The aim is to find the biaxial strain in the (001) plane at which the minimum direct gap of RbBr (rock salt) reaches 4.871 eV, within 0.008 eV. This is determined from MS2 calculations in GPAW. Results can be obtained for -1.6, -0.8, 0, +0.8 and +1.6 %, and for no setting in between or beyond.

The initial run is at 0 %. It gives 4.958 eV.

This is above the target, and one run does not show which direction lowers it, so a second run is made at +1.6 %. It gives 4.871 eV.

The value falls inside the tolerance, which ends the search.